# Finding the thickness of a film with (110) faces that gives SrTe (rock salt) a target band gap

This search asks at which thickness of a film with (110) faces the band gap of SrTe (rock salt) reaches 1.62 eV, within 0.05 eV. PBEsol calculations in VASP 6.6.1 answer it. A run is possible at 4.7, 9.4, 14 and 18.7 Å, and at no setting in between or beyond.

The first run, at 18.7 Å, gives 1.36 eV.

A value that is too low at the outermost setting leaves only one direction open. The search therefore tries 9.4 Å next and obtains 1.63 eV. With this result inside the tolerance, the search is complete.